This search asks which of 10 crystals of two elements reaches a longitudinal speed of sound of 5.19 km/s, with a tolerance of 0.05 km/s. The calculations use PET-OMAD-S in UPET and treat the candidates one by one.

The table below gives the mean atomic mass of each candidate, a value we already know before the search begins.

```
candidate   structure  mean atomic mass (u)
Bi4Se3           R-3m                153.26
LiPd7           Fm-3m                 93.99
ZnS         rock salt                 48.72
SnS         rock salt                 75.38
ScRu        CsCl type                 73.01
Ta3Al5           Pmmm                 84.72
Si3Ge7            R3m                 59.27
ZrPt3      Cu3Au type                169.12
Pd3Sn      Cu3Au type                109.49
AgMo3          P4/mmm                 98.93
```

To choose among the candidates, we rely on earlier results for crystals of two elements. In those, a higher mean atomic mass has mostly been accompanied by a lower longitudinal speed of sound.

For Bi4Se3, the first candidate, the result is 2.70 km/s. Since the result is too low, the next candidate should have a lower mean atomic mass. ZnS, at 48.72 u, gives 5.47 km/s. From a linear estimate based on the last two results, the target lies at a mean atomic mass of about 59.29 u. Among those left, Si3Ge7 is nearest (59.27 u) and gives 5.34 km/s. A linear estimate from the last two results gives a mean atomic mass of about 71.44 u. The closest remaining candidate is ScRu, at 73.01 u. The result is 5.19 km/s. This crystal therefore meets the target of 5.19 km/s within the tolerance, and the search stops after four runs.